For Sc2AlN3 (I4/mmm), the strain along [001] under uniaxial stress is changed until the volume per atom is 10.60 Å³, within 0.01 Å³. All runs are done with PBEsol in Quantum ESPRESSO. Only the values 0, +1.5, +3 and +4.5 % can be sampled in the calculations.

At 0 %, the first run gives 10.34 Å³.
The last value was too low. It is known that stretching a crystal usually gives it more volume. This points to +1.5 % as the next setting. The run gave 10.42 Å³.
From a straight line through the last two points, the target lies at about +4.9 %. The run at +4.5 % gives 10.60 Å³.
The value is within the tolerance. No further runs are needed. The search took three runs.

The following table gives all runs above, in the sequence in which they were made.

```
strain (%),volume per atom (Å³)
0,10.34
1.5,10.42
4.5,10.60
```